Here is our question. At which biaxial strain in the (0001) plane does the volume per atom of GdAgS2 (R3m) reach 26.823 Å³, within 0.030 Å³? We answer it with PBE calculations in VASP. Only the following settings can be chosen for a run: -3.6, -2.4, -1.2 and 0 %.

We begin at 0 %. The first run gives 26.969 Å³. The current value is too high. Here the physics helps, since stretching a crystal usually gives it more volume. The next setting is therefore -2.4 %. It gives 26.589 Å³. From the last two runs, a linear estimate gives about -0.9 %. The nearest available setting is -1.2 %. It yields 26.810 Å³. With 26.810 Å³ at -1.2 %, we are within the tolerance. So -1.2 % is our result. The search needed three runs.

For reference, the following table collects all the runs in the order we made them.

```
strain (%),volume per atom (Å³)
0,26.969
-2.4,26.589
-1.2,26.810
```